Cu2Ag3AuSn2 (Amm2): finding the pressure that gives the wanted lattice parameter c

Here we look for a pressure that brings the lattice parameter c of Cu2Ag3AuSn2 (Amm2) to 9.591 Å. The tolerance is 0.020 Å. The runs use MACE-MPA-0 in MACE. The calculations can be done at 0, 5, 10, 15 and 20 GPa. No other settings are available.

We start at 15 GPa. The result is 9.667 Å.

The last value was too high. Since pressure usually shortens the lattice parameters, the right move is toward 20 GPa. The result there is 9.587 Å. That is within the tolerance, so the search stops here.